# Determination of the strain along [0001] under uniaxial stress at which Ti2Co2SiGe (P-6) attains a given density

Calculations with PBEsol in VASP are used to determine the strain along [0001] under uniaxial stress at which the density of Ti2Co2SiGe (P-6) equals 6.763 g/cm³, within 0.005 g/cm³. Calculations can be carried out at the following settings only: -1.5, 0, +1.5 and +3 %.

A first run is made at 0 %, and a value of 6.736 g/cm³ is obtained. It is known that stretching a crystal usually lowers its density. With the current value too low, the setting is therefore moved to -1.5 %, and 6.765 g/cm³ is obtained. The result agrees with the target within the tolerance, so the search is stopped after two runs. Interpolation between the calculated points places exactly 6.763 g/cm³ at roughly -1.40 %.